I searched for the share of Hf replaced by Sn at which the band gap of Hf3GeO8 (P-4m2) comes to 4.0 eV, with a tolerance of 0.2 eV, running PBEsol in GPAW 26.7.0. Runs are only possible at 0, 33.3, 66.7 and 100 %, so I'll stick to those.

I started at 66.7 % and got 2.7 eV. This is below the target, but one run isn't enough to know where to go, so the second run was at 0 %, giving 4.8 eV.

Linearly, the last two runs point to about 25 %. I used 33.3 %, the nearest available setting, which comes out at 4.0 eV. That meets the target within the tolerance, after three runs.

The table below lists all of these runs in the order I ran them.

```
share replaced (%)	band gap (eV)
66.7	2.7
0	4.8
33.3	4.0
```